# Screening crystals that contain barium for a chosen elastic constant C13

Among 11 crystals that contain barium, I searched for one with an elastic constant C13 within 3.00 GPa of 84.28 GPa, calculating the candidates one at a time with MACE-MPA-0 in MACE.

Earlier calculations give the mean nearest-neighbour distance of all candidates, as listed below.

| candidate | structure | mean nearest-neighbour distance (Å) |
|---|---|---|
| Ba2ZrHfAs4 | P4mm | 2.7350 |
| Ba3ZnP2Se | P4/mmm | 2.7885 |
| BaEuTi2O6 | P4/mmm | 2.1413 |
| BaTeO4 | I4_1/a | 2.0102 |
| Ba2ZrTaO6 | P4/mmm | 2.2518 |
| BaNiCuP2 | I-4m2 | 2.5104 |
| BaAu2SnO4 | P-3m1 | 2.1110 |
| BaSr2Sn3O9 | P-3m1 | 2.2230 |
| BaNi2AsP | P4mm | 2.5124 |
| K2BaS2 | P-3m1 | 3.1168 |
| BaSrZn2Ge2 | P-6m2 | 2.8557 |

For crystals that contain barium, earlier results indicate that a larger mean nearest-neighbour distance mostly goes with a smaller value of elastic constant C13, and I chose the candidates with this in mind.

1. The first candidate is BaEuTi2O6, and its elastic constant C13 comes out as 109.75 GPa.
2. Since the result is too high, the next candidate has a larger mean nearest-neighbour distance. I chose BaNiCuP2 (2.5104 Å), which gives 53.03 GPa.
3. The linear estimate from the last two results is a mean nearest-neighbour distance of about 2.3070 Å. Among the remaining crystals, Ba2ZrTaO6 with 2.2518 Å is nearest, and its result is 87.05 GPa.

This crystal is the one I was looking for.